Picking one of the crystals of space group P-3m1 that contain fluorine by its transverse speed of sound

Our question: which of 8 crystals of space group P-3m1 that contain fluorine has a transverse speed of sound of 2.40 km/s, within 0.09 km/s? We calculate the transverse speed of sound for one candidate at a time, with PBEsol in VASP. We already know the mean atomic mass for every candidate. Here it is:

| candidate | mean atomic mass (u) |
|---|---|
| Sc3C2F | 29.6 |
| AlIn2F9 | 35.6 |
| Al2InF9 | 28.3 |
| SrCa2F6 | 31.3 |
| AlGa2F9 | 28.1 |
| K2GeF6 | 29.4 |
| Al2GaF9 | 24.6 |
| Rb2GeF6 | 39.7 |

Here a rule from crystals of space group P-3m1 that contain fluorine helps. As the mean atomic mass goes up, the transverse speed of sound mostly goes down in these crystals. We choose accordingly.

1. The first candidate is K2GeF6. Its transverse speed of sound comes out at 1.93 km/s.
2. With the result below the target, the search moved to Al2GaF9, whose mean atomic mass is lower at 24.6 u, and obtained 4.62 km/s.
3. Draw a straight line through the last two results. It puts the target at a mean atomic mass of about 28.6 u. Of the candidates left, Al2InF9 comes nearest, at 28.3 u. It gives 3.99 km/s.

The search is over, and it found no match. Keep in mind what the rule told us. The wanted mean atomic mass lies between 28.3 u and 29.4 u. Every untried candidate falls outside this range. For reference, K2GeF6 gave the closest result, 1.93 km/s.